The formation energy of Fe2CoNi3Pt2 (C2/m) as a function of the share of Ni replaced by Mn

To find the share of Ni replaced by Mn that brings the formation energy of Fe2CoNi3Pt2 (C2/m) to 0.054 eV/atom within 0.009 eV/atom, a series of PBE calculations was run in the unnamed plane-wave code. Calculations are, however, available only at 0, 33.3, 66.7 and 100 %, so the answer must be drawn from these settings alone.

A first calculation at 33.3 % produces -0.119 eV/atom.

The value falls short of the target. Since one run alone does not reveal the direction of change, a further calculation is performed at 66.7 %, yielding -0.021 eV/atom.

On a linear estimate, the target should be met at approximately 92 %. The closest setting on offer is 100 %, and there the result is 0.050 eV/atom.

The target of 0.054 eV/atom is thereby met to within the tolerance, and the search stops here.